We search 8 crystals of space group R-3m that contain chlorine for a linear thermal expansion coefficient at 300 K of 16.08 ×10⁻⁶/K, within 0.30 ×10⁻⁶/K, and calculate the linear thermal expansion coefficient at 300 K for one candidate at a time with PBEsol in VASP 6.6.1. The following table shows the bulk modulus of the candidates, which earlier calculations provide.

| candidate | bulk modulus (GPa) |
|---|---|
| Ba2AsCl | 28 |
| Ca2NCl | 64 |
| Ba2PCl | 31 |
| Ba2CuClO2 | 48 |
| Ca2PCl | 39 |
| Ba2SbCl | 23 |
| Sr2NCl | 53 |
| Ba2NCl | 46 |

Earlier results show a trend for crystals of space group R-3m that contain chlorine. When their bulk modulus is higher, their linear thermal expansion coefficient at 300 K is mostly smaller, so I let this guide the choice. Our first calculation treats Ca2NCl and gives a linear thermal expansion coefficient at 300 K of 15.61 ×10⁻⁶/K. This is below the target, so we pick a crystal with a lower bulk modulus next: Sr2NCl, with a bulk modulus of 53 GPa. It gives 16.25 ×10⁻⁶/K. At 16.25 ×10⁻⁶/K, Sr2NCl matches the target of 16.08 ×10⁻⁶/K within the tolerance. In all, we make two runs.